This section determines the thickness of a film with (11-20) faces for which the ionisation energy of AlInAs2 (P3m1) is 6.00 eV within 0.02 eV. All runs use HSEsol in VASP. The geometries were taken from earlier relaxations with r2SCAN. Runs are available at 4.1, 6.2, 8.3 and 10.4 Å and at no intermediate or further settings.

Starting at 8.3 Å, the calculated value is 5.74 eV. The value is below the target, and the direction of change is not yet known, so a second run is done at 6.2 Å, giving 5.78 eV. The last step did not go far enough, although the direction was correct. The run at 4.1 Å gives 6.01 eV. The result is within the tolerance, which ends the search. In total, three runs were needed.

The runs described above are listed in the following table in order of execution.

```json
[
  {"thickness (Å)": 8.3, "ionisation energy (eV)": 5.74},
  {"thickness (Å)": 6.2, "ionisation energy (eV)": 5.78},
  {"thickness (Å)": 4.1, "ionisation energy (eV)": 6.01}
]
```